This search concerns 11 crystals that contain zirconium, of which one with an elastic constant C11 within 9.0 GPa of 126.5 GPa is to be found. Each candidate is evaluated separately in VASP with PBEsol. For each candidate, the formation energy has been obtained in earlier calculations. These values are listed here.

```
candidate	formation energy (eV/atom)
SrZrO3 (P4/mbm)	-3.398
Ba2ZrNbO6 (Fm-3m)	-3.173
ZrCuSn2 (P4/nmm)	-0.400
ZrGe2O6 (P-31m)	-2.355
ZrSnO3 (cubic perovskite)	-2.416
ZrAu2 (I4/mmm)	-0.642
Zr3Au (Pm-3n)	-0.394
Zr2RuSi (P6_3/mmc)	-0.274
Ba2ZrPbO6 (Fm-3m)	-2.602
Zr2BC (P-3m1)	-0.600
Zr2TiC3 (I4/mmm)	-0.855
```

Earlier results for crystals that contain zirconium show that those with a higher formation energy mostly have a lower elastic constant C11. This is used to guide the choice of candidates.

A first calculation for ZrAu2 gave an elastic constant C11 of 179.7 GPa.

Since the value was above the target, Zr3Au was tried next, with a higher formation energy of -0.394 eV/atom. The result was 242.6 GPa.

Against the expected trend, Zr3Au moved the value further from the target. Factors other than the formation energy therefore play a part, and the search goes on. To bring the value down, the search moved to a higher formation energy: Zr2RuSi, with -0.274 eV/atom, gave 132.1 GPa.

This crystal reproduces 126.5 GPa within the tolerance and is therefore the one that was looked for.